For YNiC2 (Amm2), the biaxial strain in the (001) plane is sought at which the density equals 6.229 g/cm³ to within 0.010 g/cm³. The calculations employ PET-OMAD-S and were run in UPET. It should be noted that results can be obtained only at -3, -2, -1 and 0 %.

The initial run was made at 0 % and produced 6.008 g/cm³. The value obtained so far is too low. Since stretching a crystal usually lowers its density, the next run was made at −1 %, which gives 6.078 g/cm³. A straight line through the last two runs reaches the target at about −3.2 %. The nearest available setting is −3 %, which gave 6.234 g/cm³. The search is therefore complete, having required three runs in total.